## Crystals of two elements: selection by static permittivity

The question addressed was which of 11 crystals of two elements would have a static permittivity of 10.72 with a tolerance of 0.30. Calculations with r2SCAN+D3(BJ)-ATM in the unnamed code were performed on one candidate at a time. The following table records the band gap of the candidates, taken from calculations made earlier.

\begin{tabular}{lrr}
\hline
candidate & structure & band gap (eV) \\
\hline
GeO2 & Pbcn & 2.88 \\
NaCl & rock salt & 6.06 \\
MgS & rock salt & 3.50 \\
V2O5 & Pmmn & 2.13 \\
HgO & P3\_221 & 1.67 \\
LiF & rock salt & 10.47 \\
WS2 & P6\_3/mmc & 1.17 \\
LiO & P6\_3/mmc & 2.86 \\
AlP & zinc blende & 1.91 \\
MgCl2 & R-3m & 6.45 \\
ZnS & wurtzite & 2.83 \\
\hline
\end{tabular}

Among crystals of two elements, a larger band gap had been found mostly to go with a lower static permittivity in earlier results. The search made use of this trend. The first candidate was ZnS, whose static permittivity came out as 8.28. The value lay below the target, so the search moved to a smaller band gap. For WS2, with 1.17 eV, the calculation gave 10.61. The crystal was therefore the one sought, and the search concluded.